Reaching a target density in FeNiPdPt (Pmmm) through the pressure

The question is at which pressure the density of FeNiPdPt (Pmmm) reaches 13.14 g/cm³, within 0.10 g/cm³. I answered it with PET-OMat-S calculations in UPET. Only 0, 4, 8 and 16 GPa are available as settings for the runs.

The first run, at 0 GPa, gives 12.71 g/cm³.

So far the value is too low. The next setting follows from the fact that pressure raises the density, which points to 8 GPa. Its result is 13.51 g/cm³.

From the last two runs, a linear estimate lands at about 4.3 GPa. At 4 GPa, the closest setting available, the result is 13.39 g/cm³.

The search ends without a match. The results for 0 GPa and 4 GPa, which are adjacent settings, bracket 13.14 g/cm³, yet both miss the tolerance. Best is 4 GPa with 13.39 g/cm³, and interpolating linearly gives about 2.5 GPa.